The minimum direct gap of SiO2 (rutile) as a function of biaxial strain in the (001) plane: locating a target value

At which biaxial strain in the (001) plane does SiO2 (rutile) reach a minimum direct gap of 7.173 eV, within 0.030 eV? We determine this by HSE06@PBE calculations with GPAW. We took the crystal structures from an earlier relaxation with PBE. Keep in mind that calculations are possible at -3.6, -2.4, -1.2 and 0 % and at no other settings.

Run 1 is made at −2.4 %. Result: 7.592 eV. The value is above the target. A single run does not show the direction, so we try −3.6 % next and obtain 7.822 eV.

A straight line through the two latest points gives about −0.2 %. We run the nearest available setting, 0 %, and get 7.160 eV. The target is reached within the tolerance after three runs, and the search is complete.